### Determination of the biaxial strain in the (0001) plane that yields a prescribed maximum zone-centre phonon frequency without LO shift in TaB2 (P6/mmm)

The aim is a maximum zone-centre phonon frequency without LO shift of 720.8 cm⁻¹ for TaB2 (P6/mmm), with a tolerance of 4.0 cm⁻¹. The required biaxial strain in the (0001) plane is located by a series of PET-OMat-S calculations in UPET. The settings considered here are restricted to -0.75, 0, +0.75 and +1.5 %.

A first calculation at 0 % gives 776.0 cm⁻¹. This value is too high, and a single run does not show in which direction to proceed, so a second run is made at −0.75 %. It gives 801.2 cm⁻¹.

A linear estimate from the last two runs places the target near +1.64 %. The closest setting available is +1.5 %, and it yields 722.3 cm⁻¹. The target of 720.8 cm⁻¹ is thus reached at +1.5 %, with 722.3 cm⁻¹.